Question: which share of Ge replaced by In gives GeSeS (P-3m1) a lattice parameter c of 12.1378 Å, to within 0.0050 Å? Runs with the unnamed plane-wave code at the r2SCAN+D3(BJ) level settle it. No setting other than 0, 4.17, 7.14 and 12.5 % can be run.

At 7.14 %, the starting value is 12.1046 Å. Since the value is too low and one run leaves the direction open, we test 12.5 % and get 12.1371 Å. The target, 12.1378 Å, is met within tolerance, and the search ends.